# Searching among crystals of four elements for a prescribed effective hole mass

Which of 10 crystals of four elements attains an effective hole mass of 0.54 mₑ, within a tolerance of 0.08 mₑ? Candidates are calculated in turn, at the PBEsol level in GPAW.

For each candidate the minimum direct gap has been computed before, and the results are set out here.

```
candidate	structure	minimum direct gap (eV)
Cs2Pb2Br3Cl3	Pmmm	1.424
CsNaPb2I6	P4/mmm	1.160
Al4Ga4SbAs7	Pm	0.400
LiZnPTe4	I-4	1.062
ScAl3In2N6	P3m1	0.752
Sc2SnPbO6	Pmm2	1.270
K4TaAlCl12	R-3m	1.271
SrTiAl2O6	R32	1.973
CsCSN	Pnma	4.186
NaLiY2Te4	Cm	0.913
```

In earlier results for crystals of four elements, the minimum direct gaps and effective hole masses have mostly risen together, a larger minimum direct gap usually meaning a larger effective hole mass. The selection follows this pattern.

First in line is SrTiAl2O6, with a calculated effective hole mass of 1.32 mₑ. The next candidate, K4TaAlCl12, has a smaller minimum direct gap, namely 1.271 eV, since the last result was too high. Its value is 2.06 mₑ. Contrary to the rule of thumb, K4TaAlCl12 has moved away from the target, and so the minimum direct gap cannot be the only factor. We carry on with the remaining candidates. Being too high, the result points towards a smaller minimum direct gap. The choice falls on Al4Ga4SbAs7 (0.400 eV), which gives 0.14 mₑ. On a linear estimate from the last two results, the target corresponds to a minimum direct gap of roughly 0.581 eV. The closest remaining candidate is ScAl3In2N6, at 0.752 eV, which yields 0.58 mₑ. The target of 0.54 mₑ is matched to within the tolerance, and the search among the crystals stops here.